The task is to identify which of 10 crystals with the Heusler structure has a Fermi velocity of 3.48 ×10⁵ m/s, within 0.30 ×10⁵ m/s. The Fermi velocity is calculated for one candidate at a time with LDA in VASP 6.6.1.

The table below lists the volume per atom of each candidate, as known from earlier calculations.

\begin{tabular}{lr}
\hline
candidate & volume per atom (Å³) \\
\hline
VAlOs2 & 13.2 \\
Li2CuBi & 15.7 \\
LiAl2Pd & 13.5 \\
Mg2CdCu & 16.9 \\
LiIn2Ir & 16.4 \\
CuRh2Sn & 14.1 \\
Mn2AuPd & 14.5 \\
AlOs2Mo & 14.0 \\
Li2AgBi & 17.2 \\
Li2AuBi & 16.9 \\
\hline
\end{tabular}

Earlier results for crystals with the Heusler structure show that those with a larger volume per atom mostly have a higher Fermi velocity. This guides the choice of the next candidate.

The search begins with CuRh2Sn. Its Fermi velocity is calculated as 5.36 ×10⁵ m/s.

The result lies above the target, so VAlOs2 is taken next because of its smaller volume per atom of 13.2 Å³. It gives 3.58 ×10⁵ m/s.

The crystal sought has thus been found after two runs.